For AlCuO2 (R-3m), which share of Al replaced by In gives a Grüneisen parameter of 0.740 within 0.030? Calculations with PBEsol in VASP 6.6.1 answer this. The run grid is fixed at 0, 33.3, 66.7 and 100 %. Points between these settings cannot be run.

Run 1 at 100 % gives 0.521. Run one was made at an extreme setting and came out too low. That leaves settings on one side only. 33.3 % is next, with a result of 0.930.

By a straight line through the last two results, the target lies at about 64 %. Closest setting: 66.7 %. It gives 0.751. That meets the target of 0.740 within the tolerance. No further runs are needed.